I want the strain along [001] under uniaxial stress that brings the volume per atom of Mg2ZnCd3S6 (P2/m) to 18.750 Å³, within 0.020 Å³, and I find it through r2SCAN calculations in VASP 6.6.1. Only the following settings can be used for a run: -3, -2, -1 and 0 %.

The run at 0 % comes first and gives 19.225 Å³. The value so far is too high. Since stretching a crystal usually gives it more volume, I moved to -2 %, which gave 18.975 Å³. A straight line through the last two runs reaches the target at about -3.8 %. The nearest available setting is -3 %, which gives 18.762 Å³. This result is close enough to the target of 18.750 Å³, and I end the search after three runs.

Below is the full list of runs described above, from first to last.

| strain (%) | volume per atom (Å³) |
|---|---|
| 0 | 19.225 |
| -2 | 18.975 |
| -3 | 18.762 |